For MgS (rock salt), we looked for the share of S replaced by Se at which the band gap was 2.732 eV, give or take 0.050 eV. We ran PBE in VASP 6.6.1 at one setting after another. We restricted ourselves to 0, 50, 75 and 100 %, because no calculations could be carried out at any other setting.

We started at 75 % and got 1.880 eV. Too low. One run did not tell us the direction, so we made a second one at 100 % and got 1.754 eV. We had stepped the wrong way. A run on the other side, at 0 %, gave 2.750 eV. This met the target of 2.732 eV within the tolerance, so we stopped. An interpolation between the runs put the exact value of 2.732 eV at about 1.6 %.